### Which of the films with (010) faces that contain sulfur has the electron affinity we need

Among 16 films with (010) faces that contain sulfur, the aim was to find one whose electron affinity is 3.99 eV, give or take 0.09 eV. Each candidate was calculated in turn with HSE06@PBE, using GPAW. For the geometries, I used structures that had been relaxed with PBEsol beforehand. The candidates' band gaps, from calculations done earlier, are set out in this table:

```
candidate           crystal structure                   film  band gap (eV)
Hf3Sn3S4O8(010)                     –  7 Å, S at the surface            2.2
BaSnS2(010)                    P2_1/c                 18.0 Å            2.3
ZnBeTeS(010)                       Cm                  7.7 Å            3.2
BiSI(010)                        Pnma                  6.2 Å            2.2
Ge5Te4S(010)                       Cm                  4.1 Å            0.9
Ge3Sn3Te3SeS2(010)                 Cm                 12.4 Å            1.1
BaCSNCl(010)                   P2_1/m                  6.9 Å            5.0
Ge5Te3S2(010)                      Cm                  6.0 Å            0.9
Zn2CdHgS4(010)                     Cm                  5.9 Å            3.0
Na2SO4(010)                      Fddd                 12.2 Å            6.1
AlGa2InS6(010)                     Cm                  3.7 Å            2.5
Li2LuBiS4(010)                   C2/m                  9.6 Å            1.9
NaBiS2(010)                      Fdd2                 11.6 Å            1.3
Ge3Sn2Te3S2(010)                   Cm                  4.1 Å            1.4
Ge3TeSeS(010)                      Cm                  4.0 Å            1.4
LiGaS2(010)                    Pna2_1                  7.9 Å            4.0
```

Past results for films with (010) faces that contain sulfur show the band gap and electron affinity moving in opposite directions for the most part, with a larger band gap generally meaning a smaller electron affinity. That shaped the order of the search.

First up was Zn2CdHgS4(010), at 3.71 eV. That is too low, so the next candidate had a smaller band gap: AlGa2InS6(010), at 2.5 eV. It gave 3.92 eV. This crystal fits the target, so no further candidates needed checking.